The question was at which pressure the volume per atom of Zr4Pt7Ge6 (Im-3m) reached 16.068 Å³, within 0.040 Å³. I answered it with calculations using PET-OMAD-S in UPET 0.3.1. The calculations could only be run at 0, 2.5, 5 and 10 GPa.

At 0 GPa, the first result was 16.516 Å³. Since pressure lowers the volume per atom and the current value was too high, the next run went to 5 GPa. That run gave 16.075 Å³. The result was within the tolerance, which ended the search after two runs.